We want the biaxial strain in the (001) plane that brings the in-plane stress of CdAg2 (Immm) to -1.906 GPa, give or take 0.200 GPa. Calculations with PBE, run in VASP 6.6.1, are used to find it. Worth bearing in mind that runs are limited to -2.4, -1.2, +1.2 and +2.4 %.

The first run, at -1.2 %, gives -1.248 GPa.

-2.4 % was chosen next because more stretching needs more tensile stress and the last value was too high. It comes out at -2.296 GPa. Closing this one unmatched. -2.4 % is the closest result (-2.296 GPa), but like its neighbour it sits outside the tolerance. Since -1.906 GPa lies between the results for -2.4 % and -1.2 %, a straight-line estimate puts it at about -2.0 %.